## How to find the biaxial strain in the (100) plane that gives Ag2GeS3 (Cmc2_1) a wanted band gap

Our question is simple to state: what biaxial strain in the (100) plane brings the band gap of Ag2GeS3 (Cmc2_1) to 1.775 eV, to within 0.010 eV? Calculations with HSE06 in VASP 6.6.1 will tell us. Runs are available at 0, +0.8, +1.6 and +2.4 % and at no other settings.

Starting at +1.6 %, the calculation returns 1.621 eV. Since the value is too low and one run gives no direction, we probe at +0.8 %. This gives 1.701 eV. A linear estimate from the last two runs points to about +0.06 %. The nearest setting available is 0 %, and there the result is 1.776 eV. This lies within the tolerance, so we are done.